For MgZnAl4O8 (F-43m), we searched for the biaxial strain in the (111) plane at which the minimum direct gap equals 4.1 eV to within 0.1 eV, using PBEsol as implemented in VASP 6.6.1. Runs could be performed only at -0.75, 0, +0.75 and +1.5 %.

At 0 %, the first calculation yields 4.4 eV. The result is too high, but with only one point the direction of change is unknown. A second run at -0.75 % gives 4.5 eV. The last step took the value further from the target. Going the other way, to +0.75 %, gives 4.3 eV. The last step went in the right direction but not far enough, so the next run goes further, to +1.5 %. It gives 4.1 eV. This is within the tolerance of the target, and the search ends here.